At which biaxial strain in the (001) plane does the mean nearest-neighbour distance of MgInNi2 (Heusler) reach 2.6795 Å, within 0.0005 Å? Calculations with PBE in GPAW 26.7.0 answer this. The settings available for runs are -1.5, -0.75, 0, +0.75 and +1.5 %, and no others.

At +1.5 %, the first run yields 2.6836 Å. So far the result is too high. Since stretching a crystal usually moves its atoms apart, the next run uses +0.75 %. The result is 2.6797 Å. This result meets the target. The search stops after two runs.